The aim is to find which of 9 crystals that contain gallium has a band gap of 1.516 eV, within 0.070 eV. The band gap is calculated for one candidate at a time with revPBE in ABINIT 10.8.3. All structures had previously been relaxed with PBE.

The following table gives the known mean atomic mass of each candidate.

```
candidate,mean atomic mass (u)
GaAs (zinc blende),72
Al2GaAsP2 (P3m1),43
CsGaTe2 (C2/c),114
GaAlP2 (F-43m),40
AlGa2N3 (P3m1),35
Ga2In2SbAs2P (C2),84
AgGaS2 (I-42d),60
GaN (wurtzite),42
GaInAsN (P3m1),68
```

The candidates are crystals that contain gallium. For such crystals that contain gallium, earlier results link a higher mean atomic mass with a smaller band gap in most cases. The choice relies on this link.

1. The search starts with AlGa2N3, which gives 2.155 eV.
2. To bring the value down, AgGaS2 is calculated next, with a higher mean atomic mass of 60 u. It yields 1.014 eV.
3. Joining the two most recent results by a straight line indicates a mean atomic mass of about 49 u. Among those left, Al2GaAsP2 (43 u) lies nearest and gives 1.554 eV.

With this result the target of 1.516 eV is met, and the search stops after three runs.